At which thickness of a film with (11-20) faces does the ionisation energy of MgZn2P2 (P-3m1) come to 5.07 eV, within 0.02 eV? I answered this with WC calculations in GPAW 26.7.0. Before these calculations, the crystal structures were relaxed with HSE06. Runs can be done at 3.9, 5.9, 7.8 and 9.8 Å and at no other setting.

I started at 9.8 Å, which gave 4.62 eV. My first run used a setting at one end of the available range, and its value was already too low. That left only the settings on one side, so I ran 5.9 Å next, which gave 4.97 eV. That moved toward the target without reaching it. I continued to 3.9 Å and got 5.07 eV. Since this lies within the tolerance, no further runs were needed. The search took three runs in total.